## SiC (zinc blende): shear strain between [110] and [001] needed for a chosen band gap

For SiC (zinc blende), the shear strain between [110] and [001] is varied until the band gap is 1.168 eV within 0.006 eV. Each run is a PBEsol calculation in FLEUR. These calculations use structures previously relaxed with r2SCAN. Runs are possible only at 0, +0.75, +1.5 and +2.25 %.

Run one is at 0 % and gives 1.242 eV.

Since the first run was at the end of the range and already came out too high, the search can move in one direction only. +0.75 % gives 1.205 eV.

Drawing a straight line through the last two results puts the target near +1.50 %. Next run at +1.5 %, the nearest available, gives 1.165 eV.

The search ends with this run, as the result lies within the tolerance.